The search covers 9 crystals of space group Cm that contain carbon, looking for a shear modulus of 34 GPa with a tolerance of 3 GPa. Each candidate is calculated separately with MACE-MPA-0 in MACE.

Values of the formation energy, known from earlier calculations, are given for each candidate in the table below.

```
candidate   formation energy (eV/atom)
Ge7C                            0.2802
Si4SnC                          0.3350
Si3Ge2SnC2                      0.2284
HfSi3Ge2C2                      0.0415
W4MoC5                         −0.1139
Hf7TaC5                        −0.7903
Si5Sn2C                         0.2713
Si5SnC2                         0.1861
Al8Si3C3                        0.0735
```

For crystals of space group Cm that contain carbon, earlier results link a higher formation energy with a lower shear modulus in most cases, which indicates where to look next.

Si5Sn2C comes first and gives 20 GPa.

A value that is too low calls for a lower formation energy, so Si5SnC2, whose formation energy is 0.1861 eV/atom, is calculated next, giving 50 GPa.

Following a straight line through the two latest results, the target lies at a formation energy near 0.2315 eV/atom, so Si3Ge2SnC2 (0.2284 eV/atom), the nearest remaining candidate, is tried and gives 34 GPa.

With this result the crystal sought is found, and no further candidates are examined.